### Finding the biaxial strain in the (010) plane that gives GaAlN2 (Cm) a chosen density

The question is which biaxial strain in the (010) plane brings the density of GaAlN2 (Cm) to 4.597 g/cm³, within 0.009 g/cm³. Calculations with CHGNet 0.3.0 in the chgnet package answer it. The set of possible settings is limited to -2, -1, 0, +1 and +2 %.

Run one is at 0 %. It gives 4.644 g/cm³. So far the result is too high. Since stretching a crystal usually lowers its density, the next setting is +1 %. It gave 4.595 g/cm³. This is within the tolerance. The search ends. By interpolation, the setting for exactly 4.597 g/cm³ is about +0.96 %.